## Screening crystals that contain germanium for a chosen value of the minimum direct gap

Which of 12 crystals that contain germanium has a minimum direct gap of 0.61 eV, to within 0.06 eV? We calculate the minimum direct gap with PBE in FLEUR MaX-R8.1, one candidate at a time. The geometries used here come from an earlier relaxation with rev-vdW-DF2.

As a guide, the following table lists the mean atomic mass of each candidate, which is known beforehand.

```
candidate	mean atomic mass (u)
GeSnO2 (P4mm)	55.83
Ge4TeSeS2 (Pm)	70.15
GeSnO2 (P4/nmm)	55.83
Sc2Ge2S5 (P-3m1)	43.94
Sc2Ge2O5 (P-3m1)	35.02
GePbSeS (Pmn2_1)	97.72
InGe2BiTe5 (P3m1)	123.01
Ge2Sn2Te3Se (Pm)	105.56
Ge2SbAsS5 (P3m1)	55.80
GeSn3O4 (Cm)	61.59
ScGe2SbSe5 (P3m1)	78.54
Ge4TeSe2S (Pm)	76.02
```

In earlier results for crystals that contain germanium, candidates with a higher mean atomic mass have mostly had a smaller minimum direct gap, which points the search in a useful direction. We calculate Sc2Ge2O5 first and obtain 0.97 eV. The value exceeds the target, so we turn to a crystal with a higher mean atomic mass. For GeSnO2 (P4mm), at 55.83 u, the result is 1.92 eV. This is a step in the wrong direction: GeSnO2 (P4mm) departs from the target despite the rule of thumb. So the mean atomic mass does not decide everything, and we carry on. To bring the value down, we pick InGe2BiTe5, whose mean atomic mass of 123.01 u is higher. This yields 0.64 eV. Since the result lies within the tolerance, this is the crystal sought and no further candidates need checking.